Target: volume per atom of 18.21 Å³ for NbW3SeS7 (P3m1), within 0.06 Å³. Setting to vary: pressure. Calculations with rev-vdW-DF2 in VASP 6.6.1. Settings are limited to 0, 1, 2 and 4 GPa. Other values cannot be run.

First calculation at 0 GPa gives 18.58 Å³. Value too high at this point. Pressure lowers the volume per atom, so we try 2 GPa next. The run gives 17.89 Å³.

By a straight line through the last two points, the target lies at about 1.1 GPa. The run at 1 GPa, the closest setting available, gives 18.19 Å³. That is within the tolerance. We stop here.